Target band gap among crystals of space group I-4 that contain sulfur

The task is to find, among 10 crystals of space group I-4 that contain sulfur, a crystal with a band gap of 1.9 eV, within 0.1 eV. Candidates are calculated one at a time with PBEsol in VASP. Earlier calculations give the following values of formation energy for the candidates.

```
candidate   formation energy (eV/atom)
Li2AlInS4                        −1.12
LiAgB2S4                         −0.57
MoSnS4                           −0.29
MgHg4S5                          −0.42
ZnBeGaCuS4                       −0.78
MgZn4S5                          −0.93
Cu2HgSnS4                        −0.33
InTlAg2S4                        −0.29
MgCd4S5                          −0.78
InPS4                            −0.39
```

Among crystals of space group I-4 that contain sulfur, those with a higher formation energy have mostly had a smaller band gap in earlier results, and the search uses this as a guide.

For InTlAg2S4, the first candidate, the band gap comes out as 0.0 eV. With the result too low, the search turns to a lower formation energy. ZnBeGaCuS4, with −0.78 eV/atom, gives 2.0 eV. The search ends here, since this crystal meets the target within the tolerance.